So we have 9 crystals of space group I-42m to pick from. Target band gap: 3.117 eV, tolerance 0.100 eV. Calculations are r2SCAN+rVV10 in VASP, one crystal at a time.

Each candidate has a known volume per atom from earlier calculations. They are listed below.

```
candidate   volume per atom (Å³)
Ga4Bi2SbP                   27.5
ScAl2BiO6                   10.0
Si7Sn                       21.6
Zr3TiO8                     11.0
Zr2HfTiO8                   10.9
CaLi2GeO4                   10.8
Mg4TeSe2S                   26.7
AgIO4                       15.2
AlGaTl2Se4                  25.9
```

Earlier results on crystals of space group I-42m tell us something. Volumes per atom and band gaps mostly move in opposite directions there. A larger volume per atom points to a smaller band gap. That guides the search.

Start with AgIO4. It comes out at 0.326 eV. Too low. So next we want a smaller volume per atom. That's ScAl2BiO6, at 10.0 Å³. It gives 3.183 eV. That matches 3.117 eV. This is the one. It took two runs.